From a set of 8 crystals of space group Cc, a crystal with an effective electron mass of 0.287 mₑ, allowing a deviation of 0.010 mₑ, is to be found. Each candidate is calculated individually in GPAW at the LDA level. The crystal structures used here had been relaxed beforehand with PBEsol.

Earlier calculations provide the band gap for each candidate. These values are collected below.

| candidate | band gap (eV) |
|---|---|
| SrGa2O4 | 2.95 |
| BaGa2O4 | 2.96 |
| Si3Ge3N8 | 3.37 |
| Ga2CdO4 | 0.98 |
| AlGaPbO4 | 3.67 |
| Ge2SnC3 | 1.42 |
| Si2GeN4 | 3.43 |
| RbZnH2I3O | 2.71 |

The choice of candidates is guided by earlier results for crystals of space group Cc, in which a larger band gap mostly goes with a larger effective electron mass.

The first candidate is BaGa2O4, for which an effective electron mass of 0.358 mₑ is obtained. A smaller band gap is sought in the next candidate because the last result lies above the target. This leads to RbZnH2I3O, with 2.71 eV, which gives 0.293 mₑ. This crystal is therefore accepted as the one looked for, and the search is concluded.